The biaxial strain in the (0001) plane is sought at which Al4C3 (R-3m) has a mean nearest-neighbour distance of 1.9779 Å within 0.0007 Å. Each run is a PBE calculation in VASP. Calculations are available only at -1, -0.5, 0, +0.5 and +1 %.

Starting at −1 % gives 1.9670 Å. So far the value is too low, and stretching a crystal usually moves its atoms apart. This points to 0 %, which gives 1.9743 Å. By a straight line through the last two results, the target lies at about +0.49 %. Run at the nearest setting, +0.5 %: 1.9780 Å. This meets the target within the tolerance, and no further runs are needed.